# Which strain along [010] under uniaxial stress gives MnCoF4 (Cmm2) the wanted transverse strain

The task was to set the strain along [010] under uniaxial stress so that MnCoF4 (Cmm2) had a transverse strain of −0.221 %, within 0.030 %. Calculations with MACE-MPA-0 in MACE answered it. The available settings were -1.6, -0.8, +0.8 and +1.6 %. No others could be used.

We started at +0.8 %. The result was −0.138 %.

So far the result was too high. It is known that a crystal that is stretched in one direction usually shrinks across it. That pointed to +1.6 % as the next setting. The run gave −0.276 %.

No setting met the tolerance. The target of −0.221 % lay between the results of two neighbouring settings, +0.8 % and +1.6 %. Of the two, +1.6 % came closer, with −0.276 %. Joining the two results by a straight line gave about +1.28 % for the target.